## Finding the biaxial strain in the (0001) plane for a target strain normal to the plane in ScGaCu2O4 (P-3m1)

At which biaxial strain in the (0001) plane does the strain normal to the plane of ScGaCu2O4 (P-3m1) come to -1.430 %, within 0.200 %? This is answered with calculations in MACE, using MACE-MPA-0. The available settings are limited to -3, -1.5, +1.5 and +3 %.

The search starts at -3 %. The result is 1.528 %. The last value was too high. It is known that a crystal that is stretched in a plane usually gets thinner across it. We therefore try +1.5 %. With this setting the result is -0.777 %. A linear estimate from the last two runs puts the target near +2.8 %. The closest setting that can be used is +3 %. The run there gives -1.553 %. The result lies within the tolerance. The search took three runs in total.

The following table collects every run described so far. The rows follow the order of the calculations.

```
strain (%)  normal strain (%)
-3                      1.528
1.5                    -0.777
3                      -1.553
```